Among 15 crystals that contain rhodium, one with an elastic constant C33 of 357.93 GPa within 7.00 GPa is the goal. We compute the elastic constant C33 candidate by candidate with PET-OMat-S in UPET.

Earlier calculations give the volume per atom of each candidate, as the table below lists.

| candidate | structure | volume per atom (Å³) |
|---|---|---|
| Co2RhW | P4/mmm | 12.60 |
| Ti2CuRh | P4mm | 14.71 |
| CoRh | WC type | 12.71 |
| Al5Co3Rh2 | P-6m2 | 14.07 |
| Ti2Al3RhRu4 | P4mm | 14.02 |
| Al5RhMo2 | P4/mmm | 15.12 |
| Ni3Ag4Rh | R3m | 14.67 |
| TaCuRhRu | P4mm | 14.50 |
| Al4Pt3Rh | R3 | 14.58 |
| Al2Cu5Rh | R-3m | 12.72 |
| Li2ScTiRh4 | R-3m | 14.18 |
| AlRhRu | I4mm | 13.81 |
| Co4Rh | R-3m | 11.71 |
| Al6CuRh | P-6m2 | 15.64 |
| Co2Rh2Ru | I4/mmm | 12.84 |

Earlier results for crystals that contain rhodium show that those with a larger volume per atom mostly have a lower elastic constant C33, and this guides the choice of the next candidate. The first candidate is Al5Co3Rh2, and its elastic constant C33 is 147.61 GPa. Since the value is too low, the search moves to Co4Rh, whose volume per atom is smaller at 11.71 Å³. Its result is 360.63 GPa. With this result, the search has found the crystal it looks for.